We search for the pressure that brings the lattice parameter c of NiCu7 (Cmmm) to 5.08 Å within 0.01 Å, using MACE-MPA-0 in MACE 0.3.16. We can run calculations only at 0, 4, 8, 12 and 16 GPa.

The first run, at 0 GPa, gives 5.12 Å. The current result is too high, and pressure usually shortens the lattice parameters. The search therefore tries 8 GPa next and obtains 5.03 Å.

The straight line through the two latest runs hits the target at about 3.6 GPa. We take 4 GPa, the nearest setting, and obtain 5.08 Å. That result meets the tolerance, and the search ends after three runs.